Determination of the pressure at which CaSi2 (R-3m) attains a given volume per atom

For CaSi2 (R-3m), the volume per atom depends on the pressure. The aim is to find the setting that gives 21.76 Å³ within a tolerance of 0.06 Å³, and PET-MAD-S 1.6 calculations in UPET 0.3.1 are used for this. Calculations can be carried out at the following settings only: 0, 1, 2 and 4 GPa.

A starting value of 22.44 Å³ is obtained at 0 GPa. The next setting is fixed by the observation that pressure lowers the volume per atom. As the present value is too high, the run is made at 1 GPa. It gives 22.10 Å³. A straight line through the last two runs reaches the target at about 2.0 GPa. The nearest available setting is 2 GPa, which gives 21.79 Å³. At 2 GPa, a value of 21.79 Å³ is found, which meets the target. The search is therefore complete.